Among 12 crystals with the half-Heusler structure that contain platinum, a crystal is sought whose effective hole mass is 0.199 mₑ ± 0.010 mₑ. Candidates are calculated one by one with PBEsol in VASP.

The band gap of each candidate is known from earlier calculations and is listed below.

| candidate | band gap (eV) |
|---|---|
| TaAlPt | 0.55 |
| ZrPtGe | 1.24 |
| NbTlPt | 0.69 |
| TiPtGe | 0.89 |
| HfPtSi | 1.33 |
| HfPtGe | 1.18 |
| NbGaPt | 0.49 |
| NbInPt | 0.51 |
| ScPtSb | 0.67 |
| TaInPt | 1.01 |
| TaGaPt | 0.99 |
| YPtSb | 0.35 |

In earlier results for crystals with the half-Heusler structure that contain platinum, the effective hole mass mostly rises with the band gap: a larger band gap goes with a larger effective hole mass. The candidates are chosen accordingly. The first candidate is YPtSb, with an effective hole mass of 0.097 mₑ. Too low. Next: TaAlPt, with a larger band gap (0.55 eV). Result: 0.202 mₑ. With this result the crystal matches the target of 0.199 mₑ within the tolerance, and the search stops.